We want to find the biaxial strain in the (0001) plane at which Hf3TiC3N (R3m) has a mean nearest-neighbour distance of 2.2633 Å, to within 0.0010 Å, using SevenNet-0 calculations in SevenNet 0.13.0. Calculations are available only at the following settings: -1, 0, +1 and +2 %.

Starting at 0 %, the result is 2.2547 Å. With the result too low, we can rely on a simple physical fact: stretching a crystal usually moves its atoms apart. The setting that this suggests next is +2 %, and it gives 2.2713 Å. Following a straight line through the previous two results leads to about +1.0 %, so the next run is at +1 %. It gives 2.2628 Å. This is within the tolerance, so the search ends here after three runs.